The biaxial strain in the (001) plane at which the mean nearest-neighbour distance of Ag8SnSe6 (Pmn2_1) attains 2.625 Å, within 0.001 Å, was located by means of PBE calculations in CP2K 2026.2. Runs are available at -1.5, 0, +1.5 and +3 % and at no other settings.

The search started at 0 %, where the value obtained was 2.620 Å.

The value obtained so far was too low. Since stretching a crystal usually moves its atoms apart, the next run used +1.5 %, which gave 2.625 Å.

The search therefore converged at +1.5 %, with 2.625 Å, after two runs.